Adjustment of biaxial strain in the (0001) plane to a target strain normal to the plane in KScO2 (R-3m)

Calculations with MACE-MPA-0, carried out in MACE 0.3.16, are used to find the biaxial strain in the (0001) plane at which KScO2 (R-3m) has a strain normal to the plane of 0.622 %, to within 0.060 %. At settings other than -1.6, -0.8, +0.8 and +1.6 %, no runs could be done.

The calculation at +0.8 % serves as a starting point and gives -0.319 %. It is known that a crystal that is stretched in a plane usually gets thinner across it. With the current value too low, the search therefore moves to -0.8 %, where the result is 0.321 %.

A straight line fitted through the two latest points meets the target near -1.55 %. The closest setting available, -1.6 %, yields 0.644 %. The result 0.644 % at -1.6 % lies within the tolerance. The search ends after three runs.